Searching among crystals of space group Cm for a given effective hole mass

With HSE06 in the unnamed plane-wave code, the effective hole mass of 13 crystals of space group Cm is calculated in turn to find one within 0.010 mₑ of 0.387 mₑ. For each candidate, the band gap is known from earlier calculations:

```
candidate      band gap (eV)
ZnCd2HgSe4              1.13
Cu2HgSiSeS3             1.46
Al4In2Sb4AsP            0.38
CdCu2SnSe3S             0.82
Al5Ga3Sb4As4            0.70
Zn3HgSe4                1.47
Al2B4Sb2As3P            1.13
Al5Ga3As4P4             1.09
ZnAg2SnSe3S             0.81
ZnAu2SnSe3S             0.50
CdCu2SnSeS3             1.08
Cu2HgSiTeSeS2           1.18
Zn3Be3TeSe5             2.89
```

For crystals of space group Cm, earlier results link a larger band gap to a larger effective hole mass in most cases, which guides the choice of candidate.

The first candidate is CdCu2SnSe3S, with an effective hole mass of 0.417 mₑ. This is above the target. A candidate with a smaller band gap should help, and Al5Ga3Sb4As4 has one, at 0.70 eV. Its result is 0.232 mₑ. Too low. Moving to a larger band gap, the next candidate is ZnAg2SnSe3S (0.81 eV), which yields 0.276 mₑ. No untried candidate has a band gap between 0.81 eV and 0.82 eV, the range indicated by the results and the search rule. The search therefore ends without a hit. Of the crystals tried, CdCu2SnSe3S came closest, at 0.417 mₑ.